For PbO (Pmn2_1), the biaxial strain in the (010) plane is varied until the volume per atom is 19.37 Å³ within 0.04 Å³. All runs use rev-vdW-DF2 in VASP. The available settings are limited to -0.75, 0, +0.75 and +1.5 %.

The search starts at 0 %, with a result of 19.07 Å³. The value so far is too low. Since stretching a crystal usually gives it more volume, the next run uses +1.5 %, which gives 19.45 Å³. The target is enclosed by the runs at 0 % and +1.5 %. The run at +0.75 % yields 19.27 Å³. No setting meets the tolerance. The target of 19.37 Å³ lies between the results for the neighbouring settings +0.75 % and +1.5 %, but neither is close enough. The closer is +1.5 %, with 19.45 Å³. A straight line between the two reaches the target at about +1.17 %.